This search covers 11 crystals of space group Cmcm. The target volume per atom is 16.24 Å³, with a tolerance of 0.80 Å³. One candidate at a time is calculated with r2SCAN, using GPAW. Before the search, the mean atomic mass is known for all candidates. Here are the values.

| candidate | mean atomic mass (u) |
|---|---|
| SrGa3Pd | 80.6 |
| HfSi2 | 78.2 |
| LaCoPb2 | 153.1 |
| InBr | 97.4 |
| CoHSe2 | 54.5 |
| InCl | 75.1 |
| InI | 120.9 |
| PbTe | 167.4 |
| NiB | 34.8 |
| NaBr | 51.4 |
| HfAl | 102.7 |

We use a rule from earlier results for crystals of space group Cmcm. In these crystals, the volume per atom mostly rises with the mean atomic mass. So a higher mean atomic mass points to a larger volume per atom.

InI is the first candidate. It gives a volume per atom of 37.49 Å³. This is above the target. A lower mean atomic mass should help. NiB has a mean atomic mass of 34.8 u, and its result is 7.92 Å³. Drawing a straight line through the two latest results gives a mean atomic mass of about 59.0 u. The nearest candidate left is CoHSe2, with a mean atomic mass of 54.5 u. Its result is 16.49 Å³. The value meets the target of 16.24 Å³. The search ends with this crystal.